Among 12 films that contain antimony, I looked for one with an ionisation energy of 5.01 eV, within 0.05 eV, calculating one at a time with HSE06@PBE in GPAW. For the geometries, I used structures relaxed with PBE.

Here is the band gap for each candidate, taken from earlier calculations:

| candidate | crystal structure | film | band gap (eV) |
|---|---|---|---|
| PbSbAsO6(11-20) | P312 | 5.2 Å | 4.40 |
| Al4SbAsP2(010) | Cm | 8.1 Å | 1.77 |
| Al2SbP(010) | Cm | 10.4 Å | 1.34 |
| AlGa2SbAs2(100) | I-4m2 | 4.2 Å | 1.63 |
| Al2Ga3SbN6(100) | – | 10 Å, Sb at the surface | 3.29 |
| Bi2Sb2Te3Se3(010) | Cm | 4.2 Å | 2.38 |
| In3SbP2(110) | – | 13 Å, Sb at the surface | 0.90 |
| AgSbTeSe(11-20) | P3m1 | 6.4 Å | 0.75 |
| MgSiSb2(010) | Pna2_1 | 9.0 Å | 1.31 |
| Li2AgSb(100) | Cmcm | 12.1 Å | 0.73 |
| PbSbBrO2(100) | I4mm | 5.9 Å | 1.97 |
| ZnSb(001) | Pbca | 12.3 Å | 0.68 |

Among films that contain antimony, a larger band gap has mostly gone with a higher ionisation energy in earlier results. That steered which candidate I picked next.

I started with In3SbP2(110), which gave 4.59 eV. With the result too low, Al2SbP(010) came next because of its larger band gap (1.34 eV). It gave 5.57 eV. A straight line through the last two results puts the target at a band gap of about 1.09 eV. Of the candidates left, MgSiSb2(010) comes nearest (1.31 eV), and it gave 5.24 eV. The search has come to an end without a match. Going by the results so far and the rule that guided the search, the crystal we want should have a band gap between 0.90 eV and 1.31 eV, but none of the untried candidates falls in that range. The closest I got was MgSiSb2(010), at 5.24 eV.